Finding the pressure at which NiSi2 (fluorite) reaches a target bulk modulus

For NiSi2 (fluorite), the question was which pressure would bring the bulk modulus to 198.5 GPa, within 4.0 GPa. Runs with PBEsol in Quantum ESPRESSO 7.5 were made to settle it. Runs could be carried out only at 0, 4, 8, 12 and 16 GPa, so the search was restricted to these settings.

Starting at 16 GPa, we found 232.1 GPa.

With the first run at the end of the available range and its result too high, every remaining candidate lay on one side. We took 8 GPa next and obtained 195.7 GPa.

The value was within the tolerance of the target, which ended the search.